For GeSnO4 (single layer), the aim is to find the strain along a shortest lattice vector under uniaxial stress at which the band gap becomes 2.841 eV, within 0.010 eV. This was done with PBEsol, using GPAW 26.7.0. Keep in mind that we can run it at -1.6, -0.8, 0, +0.8 and +1.6 %, and at no other setting.

Starting at 0 %, the result was 2.995 eV.
This is above the target, but a single run doesn't show which way to move. A second run at +0.8 % gave 2.919 eV.
Going by a straight line through the last two points, the target should be reached near +1.62 %. The nearest available setting, +1.6 %, gave 2.846 eV.
That meets the target within the tolerance, so there was no need to go further. In all, the search used three runs.